Finding the share of Au replaced by Ag that gives Au (fcc) a chosen density

For Au (fcc), we look for the share of Au replaced by Ag that gives a density of 16.169 g/cm³, to within 0.400 g/cm³. Each run is a PBE calculation in VASP. The choice is restricted to 0, 25, 50, 75 and 100 %, since these are the only settings at which a run can be made.

We begin at 100 % and obtain 10.053 g/cm³.

An extreme setting was used first, and it produced a value below what we want. The search can only go one way from there. The next run, with 75 %, gives 12.145 g/cm³.

By a straight-line estimate from the two latest runs, we need about 27 %. The closest setting is 25 %, which gives 16.256 g/cm³.

This result lies within the tolerance, which completes the search.